### Thickness of a film with (100) faces needed for a chosen electron affinity in GaAlP2 (P-4m2)

For GaAlP2 (P-4m2), I need the thickness of a film with (100) faces that brings the electron affinity to 4.36 eV, within 0.03 eV. The runs use PBE in Quantum ESPRESSO. The available settings are 5.8, 9.7, 13.6 and 17.5 Å, and nothing in between.

At 9.7 Å the result is 4.50 eV. That is above the target. I cannot yet tell the direction, so I run 17.5 Å as well. Result: 4.35 eV. That meets the target of 4.36 eV, and I end the search.